At which pressure does the minimum optical phonon frequency of AlNi2W (Heusler) reach 184.82 cm⁻¹, within 2.00 cm⁻¹? Calculations with PBEsol in VASP 6.6.1 answer this. The search is limited to the settings 0, 4, 8, 12 and 16 GPa, since runs are possible there and nowhere else.

Starting at 0 GPa, the calculation gives 153.37 cm⁻¹.

The first result, from a setting at the edge of the range, falls short of the target. What is left lies on one side of that setting. The run with 8 GPa follows, and its result is 169.66 cm⁻¹.

Drawing a straight line through the last two results puts the target near 15.4 GPa. The next run is at 16 GPa, the nearest setting available, and gives 183.90 cm⁻¹.

That lies within the tolerance around the target of 184.82 cm⁻¹. The search stops here.